One candidate at a time, HSE06@PBE calculations in GPAW give the minimum direct gap of 14 crystals that contain oxygen, until one reaches 4.667 eV within 0.200 eV. Before these calculations, the crystal structures had been relaxed with PBE.

Each candidate's mean atomic mass is already available, as listed here.

| candidate | structure | mean atomic mass (u) |
|---|---|---|
| CaHfAl2O6 | Imm2 | 36.85 |
| GeSnO3 | R32 | 47.87 |
| GaPb2SbO6 | P4/mmm | 70.19 |
| La2WO6 | R-3 | 61.96 |
| Zr3HfO8 | P-42m | 48.35 |
| HgPdO2 | Pmna | 84.75 |
| KLi2AuO2 | Imm2 | 46.99 |
| HfSi3O8 | C2 | 32.56 |
| WSnO5 | Pc | 54.65 |
| KLaHf2O6 | Amm2 | 63.10 |
| Ba2YNbO6 | Fm-3m | 55.25 |
| ZrZnB2O6 | R-3 | 27.42 |
| BaSrAs4O12 | P2/m | 39.81 |
| LaY2AlO6 | Cm | 43.97 |

Among crystals that contain oxygen, a higher mean atomic mass has mostly gone with a smaller minimum direct gap in earlier results, and the search uses this.

We begin with WSnO5. Its minimum direct gap comes out as 3.022 eV. The result is below the target. We turn to BaSrAs4O12, whose mean atomic mass is lower at 39.81 u, and obtain 4.986 eV. Based on a straight line through the last two values, the target lies at a mean atomic mass of approximately 42.22 u. The closest candidate not yet calculated is LaY2AlO6, at 43.97 u, and its result is 4.599 eV. The search stops here, since this crystal meets the requirement. It took three runs.